The in-plane stress of MgCu2 (cubic Laves) is calculated at several values of biaxial strain in the (001) plane with PBE+D3(BJ) in VASP 6.6.1, until it reaches 1.305 GPa to within 0.300 GPa. The settings open to calculation are limited to -2, -1, +1 and +2 %.

The search begins at −1 %, which gives −1.589 GPa. At this stage the result is too low. It is known that more stretching needs more tensile stress, so the search moved to +1 %, which gave 1.501 GPa. As this is within the tolerance around the target, the search ends.